Among 14 crystals that contain calcium, a crystal with an effective hole mass of 1.5 mₑ, within 0.1 mₑ, is sought. Candidates are calculated one after another with PBE, using VASP 6.6.1. The following table gives, for each candidate, the band gap taken from earlier calculations.

| candidate | structure | band gap (eV) |
|---|---|---|
| CaTiO3 | Amm2 | 2.335 |
| Ca2TiSnO6 | Pmm2 | 2.606 |
| Ca2MnHgO4 | P4/mmm | 0.531 |
| CaZn2P2 | P-3m1 | 0.871 |
| CaZnCr4S8 | F-43m | 0.999 |
| Ca2ZrHfO6 | R3m | 3.734 |
| Ca4Sb2O | I4/mmm | 0.914 |
| CaZn6CdS8 | P-42m | 1.869 |
| CaCO3 | R-3c | 5.017 |
| CaMgTe4 | P2_1/c | 1.395 |
| CaZnAsI | R3m | 1.071 |
| Ca4SO3 | Pm-3m | 2.874 |
| Ca3Zr2HfO9 | P-3m1 | 3.400 |
| Ca8Bi3SbO2 | Amm2 | 0.870 |

Earlier results show a trend for crystals that contain calcium: those with a larger band gap mostly have a larger effective hole mass. Candidates are chosen with this in mind. The first candidate is CaCO3, with a calculated effective hole mass of 2.6 mₑ. To bring the result down, a candidate with a smaller band gap is needed. The next calculation is for Ca3Zr2HfO9, with a band gap of 3.400 eV, and gives 1.4 mₑ. The crystal thus meets the target of 1.5 mₑ, and the search concludes.